**Finding the thickness of a film with (110) faces that gives AlN (zinc blende) a chosen electron affinity**

For AlN (zinc blende), the goal is an electron affinity of 3.13 eV, with a tolerance of 0.03 eV. The setting to vary is the thickness of a film with (110) faces, and each run is a PBE+D3(BJ) calculation in Quantum ESPRESSO. These calculations start from structures that had already been relaxed with r2SCAN. The available runs cover 4.6, 6.2, 7.7 and 9.3 Å and nothing in between.

The first run, at 7.7 Å, gives 3.05 eV. The result lies below the target, and one run cannot tell whether to raise or lower the setting. A second run at 4.6 Å probes this and gives 3.47 eV. One result at 4.6 Å lies on one side of the target and one at 7.7 Å on the other, so we run at 6.2 Å in between and obtain 3.15 eV. This result falls inside the tolerance, and the search stops here.